# Hf2TiS6 (single layer): adjusting biaxial strain in its plane to reach a set ionisation energy

Task: find the biaxial strain in its plane at which the ionisation energy of Hf2TiS6 (single layer) reaches 6.380 eV, within 0.006 eV. Calculations with vdW-DF in SIESTA answer this. The available settings are -0.5, 0, +0.5 and +1 %, and nothing in between can be run.

A first calculation at 0 % returns 6.343 eV. Below target. A second run at +0.5 % is needed to see the direction, and it gives 6.381 eV. That is within the tolerance of the target, so the search ends. Interpolation between the runs puts exactly 6.380 eV at roughly +0.487 %.